To find which of 12 crystals that contain molybdenum reaches a shear modulus of 74.44 GPa within 6.00 GPa, calculations with PBEsol in the unnamed code are made candidate by candidate. The table below summarises the formation energy of the candidates, known from earlier calculations.

```
candidate  structure  formation energy (eV/atom)
MoN         P6_3/mmc                       -0.60
HfVMoC2          R3m                       -0.51
TaMo2N3          R32                       -0.78
VMo3            Immm                       -0.10
TaWMoP3           R3                       -0.75
W4Mo3         I4/mmm                       -0.01
Ta3MoN4        P-6m2                       -1.12
TiMoCN          P4mm                       -0.81
Nb2MoCN2       P-6m2                       -0.77
TiNiWMo        F-43m                       -0.06
Cu2RuMo       P4/mmm                        0.28
TaWMo2          P2/m                       -0.09
```

Among crystals that contain molybdenum, a higher formation energy has mostly gone with a lower shear modulus in earlier results, and this guides the search.

Calculated first, VMo3 gives 114.24 GPa.

With the result above the target, Cu2RuMo is chosen for its higher formation energy of 0.28 eV/atom. It gives 77.30 GPa.

The crystal thus meets the target within the tolerance, and the search ended.